For ScIn2N3 (Cmc2_1), the strain along [001] under uniaxial stress is sought at which the transverse strain equals 0.230 % within a tolerance of 0.030 %. The calculations use r2SCAN in VASP. At settings other than -1, -0.5, +0.5 and +1 %, no runs could be done.

Starting at +0.5 %, one obtains −0.158 %. The current result is too low, and a crystal that is stretched in one direction usually shrinks across it. This fixes the side on which the next setting is chosen. At −1 % the calculation gives 0.322 %. By a linear estimate based on the last two runs, the target lies at about −0.71 %. The next run is therefore at −0.5 %, with the result 0.160 %. The target of 0.230 % falls between the results for −1 % and −0.5 %, two adjacent settings, and outside the tolerance of both. The result for −0.5 %, 0.160 %, is the closer. Connecting the two results by a straight line gives about −0.72 % as the point where the target is reached.